The aim here is to find the biaxial strain in the (0001) plane that gives SiC (P6_3mc) a minimum direct gap of 4.410 eV, within 0.010 eV. I ran the calculations with HSE06@PBE in GPAW. The structures used here had already been relaxed with PBEsol. The available settings are -4.5, -3, -1.5 and 0 %. No runs are possible between or beyond these values.

The first run, at −4.5 %, gave 4.153 eV. My first run used a setting at one end of the available range, and its value was already too low. That left only the settings on one side, so I ran −1.5 % next, which gave 4.359 eV.

Closer, but not yet there. Going further, to 0 %, gave 4.409 eV. Since this lies within the tolerance, no further runs were needed. The search took three runs in total.